I tried to determine the pressure at which Mg4GaCuO6 (P2/m) reaches a minimum direct gap of 0.66 eV, allowing a deviation of 0.01 eV. All runs were done with PBEsol in Quantum ESPRESSO 7.5. Only 0, 2, 4 and 8 GPa could be used as settings in my runs.

At 0 GPa, where I began, the value came out as 0.87 eV.

The starting setting was already at the limit of the range, and the value was too high, so only one direction was left to search. The run with 2 GPa gave 0.81 eV.

A straight line through the last two runs reaches the target at about 7.0 GPa. The nearest setting I could use was 8 GPa, and it gave 0.66 eV.

Since this lies within the tolerance, I took it as the final result and stopped.

The table below lists all of my runs in the order I made them.

| pressure (GPa) | minimum direct gap (eV) |
|---|---|
| 0 | 0.87 |
| 2 | 0.81 |
| 8 | 0.66 |